Tuning the volume per atom of CoCuSi4 (R-3m) by biaxial strain in the (0001) plane

The biaxial strain in the (0001) plane is sought at which the volume per atom of CoCuSi4 (R-3m) comes to 14.14 Å³, within 0.04 Å³. The volume per atom is calculated with PBEsol in VASP. Restriction: the setting is limited to 0, +1.5, +3 and +4.5 %.

Run 1 (0 %): 13.36 Å³. Result so far: too low. Known relation: stretching a crystal usually gives it more volume. Next setting accordingly: +3 %. Value: 13.85 Å³.

The linear estimate is about +4.8 %, and the nearest setting available is +4.5 %. It gives 14.12 Å³. This is within the tolerance, and the search ends.

The runs, in order of execution:

| strain (%) | volume per atom (Å³) |
|---|---|
| 0 | 13.36 |
| 3 | 13.85 |
| 4.5 | 14.12 |